The biaxial strain in the (001) plane at which BaTiO3 (cubic perovskite) has the wanted volume per atom

Goal: find the biaxial strain in the (001) plane at which BaTiO3 (cubic perovskite) has a volume per atom of 13.348 Å³ (±0.030 Å³). All runs used PBE in Quantum ESPRESSO. Runs are only available at 0, +1, +2 and +3 %.

First run at 0 %, result 12.997 Å³. The value is too low, and since stretching a crystal usually gives it more volume, the next run uses +2 %. It gives 13.336 Å³. Close enough to 13.348 Å³, so that ends the search after two runs.